For Kr (fcc), the task is to tune the pressure until the energy of the first bright exciton is 7.90 eV, within 0.08 eV. Each setting is calculated with HSE06+BSE in VASP 6.6.1. The crystal structures were relaxed beforehand with HSE06+D3, a different method from the one used for these values. The setup allows runs at 0, 2, 4 and 6 GPa only, and nothing in between.

The first run, at 2 GPa, gives 7.64 eV. That is too low, and one run does not tell us which way to go, so we made a second run at 6 GPa. It gives 8.32 eV. From a linear estimate through the last two points, the target lies near 3.5 GPa. We ran the closest available setting, 4 GPa, and obtained 8.05 eV. The target of 7.90 eV lies between the results for 2 GPa and 4 GPa, which are neighbouring settings, but neither result falls within the tolerance. The closest is 4 GPa, at 8.05 eV. A straight line between the two results reaches the target at about 3.3 GPa.